Selecting one of the crystals that contain aluminium by its density

This section searches 11 crystals that contain aluminium for a density of 5.130 g/cm³, with a tolerance of 0.100 g/cm³. The density is calculated for each candidate in turn, with PET-OMat-S+D3(BJ) in UPET. Below, each candidate is listed with its mean atomic mass, which is known beforehand.

| candidate | mean atomic mass (u) |
|---|---|
| Al2Ga4As3P3 (P3m1) | 54.21 |
| Al8Te2Se3S3 (Cm) | 50.26 |
| AlGaIn2Te2Se2 (Pm) | 92.44 |
| AlB3P4 (Imm2) | 22.91 |
| Al2GaAsP2 (I-4m2) | 43.43 |
| AlInSbAs (P3m1) | 84.62 |
| Al2Ga3Sb5 (R3m) | 87.19 |
| AlGa2In2P5 (I-4m2) | 55.09 |
| Al5InP6 (C222) | 36.30 |
| Al2InP3 (P3m1) | 43.62 |
| AlPO4 (P3_121) | 20.33 |

The choice is guided by a trend seen in earlier results for crystals that contain aluminium: those with a higher mean atomic mass mostly show a higher density.

1. Starting with Al2Ga4As3P3, the density comes out at 4.183 g/cm³.
2. That is too low, so a crystal with a higher mean atomic mass comes next: AlInSbAs, whose mean atomic mass is 84.62 u. It gives 4.917 g/cm³.
3. Too low, so AlGaIn2Te2Se2 is tried next, with a higher mean atomic mass of 92.44 u. Its result is 5.184 g/cm³.

Since the value is within the tolerance, this crystal is the answer, and no further crystals need to be checked.